### Finding the pressure that gives Co2Ni2RuSi10 (I4mm) a chosen lattice parameter a

For Co2Ni2RuSi10 (I4mm), a lattice parameter a of 3.709 Å is targeted, with a tolerance of 0.004 Å. The pressure is varied, and each setting is calculated with PET-MAD-S 1.6 in UPET. The available runs cover the settings 0, 4, 8 and 12 GPa. No other setting can be run.

Starting at 0 GPa, the calculation returns 3.788 Å.

The value obtained so far was too high. It is known that pressure usually shortens the lattice parameters. The next run therefore used 8 GPa, on the side this points to. It gave 3.733 Å.

The last two runs suggest, by a linear estimate, a setting of about 11.5 GPa. The closest available one is 12 GPa. It gives 3.709 Å.

This result lies within the tolerance, so the search ends here.